This search targets a mean nearest-neighbour distance of 2.161 Å, within 0.001 Å, for Ba2HfTiO6 (P4/mmm), varying the biaxial strain in the (001) plane. All runs use PET-OMAD-S+D3(BJ) in UPET. Calculations are available only at the following settings: 0, +1, +2 and +3 %.

The first run, at 0 %, gives 2.153 Å.

It is known that stretching a crystal usually moves its atoms apart. As the value was too low, the search moved to +1 %, and the result was 2.161 Å. The result agrees with the target of 2.161 Å within the tolerance, so no further runs were made.